The task is to find, among 11 crystals that contain cadmium, one with a longitudinal speed of sound of 5.358 km/s within 0.080 km/s. Each candidate is calculated in turn with PET-OMat-S in UPET 0.3.1. Already available for every candidate is its mean atomic mass:

| candidate | structure | mean atomic mass (u) |
|---|---|---|
| ZnCd2Hg2Se5 | Imm2 | 109 |
| CdPb3Te3Se | Pmmm | 149 |
| CaCdPCl | Pmm2 | 55 |
| Ga2CdSiAs4 | I-42m | 72 |
| ZnCd5Te4Se2 | P3m1 | 108 |
| Cd4TeSeS2 | Amm2 | 90 |
| CdNi2O4 | I4_1/a | 42 |
| MgCdHgO3 | Cmc2_1 | 64 |
| CdPb3Se2S2 | R3m | 120 |
| Mg5CdTe5Se | P31m | 79 |
| Be4CdSe4S | Imm2 | 50 |

Guide for the choice: in earlier results for crystals that contain cadmium, the longitudinal speed of sound is mostly lower where the mean atomic mass is higher.

For CdNi2O4, the first candidate, the calculation gives 5.443 km/s.

Since the value is too high, the search moves to a higher mean atomic mass. The choice is Be4CdSe4S (50 u), which gives 5.307 km/s.

This is the crystal that was looked for, so the search ends here.